We want to find the biaxial strain in the (0001) plane at which Cd2TeSe (R-3m) has a density of 7.297 g/cm³, give or take 0.020 g/cm³. To find it, we run PBEsol in CP2K. The set of possible runs is limited to -2.4, -1.2, 0, +1.2 and +2.4 %.

Our first setting is -1.2 %, and it gives 7.198 g/cm³. The value so far is too low. We know that stretching a crystal usually lowers its density, so the next setting should lie on the side that corrects this. That points to -2.4 %, which gives 7.288 g/cm³. That is within the tolerance, so the search ends here, after two runs.